Mean nearest-neighbour distance of CuRh (WC type) as a function of share of Cu replaced by Pd

At which share of Cu replaced by Pd does the mean nearest-neighbour distance of CuRh (WC type) come to 2.7519 Å, within a tolerance of 0.0040 Å? This is established through calculations with PBE using GPAW. Only the settings 0, 33.3, 66.7 and 100 % are accessible to calculation.

The first run, at 0 %, gives 2.6614 Å. The search began at the edge of the range of settings, where the computed value proved too low. All remaining candidates lie on a single side, and among them 33.3 % is examined next, with a result of 2.6768 Å. The last step went in the right direction but not far enough. The next run is therefore made at 66.7 %, further along, and gives 2.6975 Å. The direction of the last step was correct, but its size was insufficient, so a run at 100 %, beyond the previous setting, follows. It gives 2.7496 Å. With this result the target of 2.7519 Å is met within the tolerance, and the search is complete.